# The biaxial strain in the (0001) plane at which Cr2O3 (R-3c) attains a given volume per atom

The biaxial strain in the (0001) plane is sought at which Cr2O3 (R-3c) has a volume per atom of 9.921 Å³, within 0.008 Å³, using calculations with rigid-ion Morse in LAMMPS 22 Jul 2025. Calculations are available only at -0.5, 0, +0.5 and +1 %.

At 0 %, the first run yields 9.819 Å³. Since stretching a crystal usually gives it more volume and the present value is too low, +0.5 % is the natural next setting. It yields 9.870 Å³. Drawn through the last two runs, a straight line meets the target at about +1.00 %. The next run is at +1 %, the nearest setting, and gives 9.922 Å³. This falls within the tolerance, which concludes the search.